We want to find the strain along [111] under uniaxial stress at which InN (zinc blende) has a minimum optical phonon frequency of 423 cm⁻¹, to within 1 cm⁻¹, using PBE in GPAW. The settings open to us are -2, -1, +1 and +2 %, and no runs are possible in between.

The first run, at -1 %, gives 439 cm⁻¹.

This is too high, and a single run does not tell us which way to go, so a second run is made at +2 %. It gives 424 cm⁻¹. This lies within the tolerance of the target, so the search ends here, after two runs.